In this exercise, the Young's modulus of 10 crystals of space group Pmn2_1 that contain boron is calculated one at a time with PET-OMat-S in UPET until one comes within 10.00 GPa of 376.28 GPa.

Earlier calculations give the formation energy of each candidate, listed in the table below.

<table>
<tr><th>candidate</th><th>formation energy (eV/atom)</th></tr>
<tr><td>CrFeBAs</td><td>0.078</td></tr>
<tr><td>CrFeBP</td><td>−0.210</td></tr>
<tr><td>MnCoB2</td><td>−0.423</td></tr>
<tr><td>NdCoB2</td><td>−0.219</td></tr>
<tr><td>GaBPN</td><td>−0.425</td></tr>
<tr><td>ZnGeB2C</td><td>0.431</td></tr>
<tr><td>HgGeB2C</td><td>0.521</td></tr>
<tr><td>FeCoB2</td><td>−0.359</td></tr>
<tr><td>CdGeB2C</td><td>0.526</td></tr>
<tr><td>HfTiB2</td><td>−0.757</td></tr>
</table>

The choice is guided by earlier results for crystals of space group Pmn2_1 that contain boron, where a lower Young's modulus is mostly found together with a higher formation energy.

Starting with HgGeB2C, the result is 95.74 GPa.

That is too low, so the next candidate should have a lower formation energy: GaBPN, with −0.425 eV/atom. It gives 278.99 GPa.

The result is too low, so the search moves to a lower formation energy. For HfTiB2, with −0.757 eV/atom, the value is 367.64 GPa.

Here the search ends, since this is the crystal we wanted.